We search 12 crystals that contain cobalt for a formation energy of -0.550 eV/atom. The tolerance is 0.060 eV/atom. Candidates are calculated one at a time with PBEsol in VASP 6.6.1.

For each candidate, earlier calculations provide the mean nearest-neighbour distance. These values are collected below.

```
candidate           mean nearest-neighbour distance (Å)
Ti3Co2Pt2Si (Pm)                                  2.389
MgTi4CoO8 (F-43m)                                 1.965
Co2Pd (CdI2 type)                                 2.457
Co3Cu (P-3m1)                                     2.423
Fe2Co3Ni3 (P-4m2)                                 2.447
Mg2Co3O5 (I-4m2)                                  1.924
KGa9Co2 (P6/mmm)                                  2.504
CrFeCo4Ge2 (R-3m)                                 2.429
Co4Ni5Mo3 (P4/mmm)                                2.496
CoSiGe (P-62m)                                    2.405
CoNi2Si6 (Immm)                                   2.303
Co3Ni2Pd (P3m1)                                   2.440
```

We know something from earlier results. In crystals that contain cobalt, the formation energy is mostly higher when the mean nearest-neighbour distance is larger. The search uses this.

The search begins with MgTi4CoO8, which gives -2.684 eV/atom. The result is too low. Co2Pd has a larger mean nearest-neighbour distance, namely 2.457 Å. It comes out at 0.085 eV/atom. Linear estimate from the last two results: mean nearest-neighbour distance about 2.344 Å. Closest remaining candidate CoNi2Si6 (2.303 Å) gives -0.532 eV/atom. This is the crystal we were looking for. Its result matches the target, -0.550 eV/atom.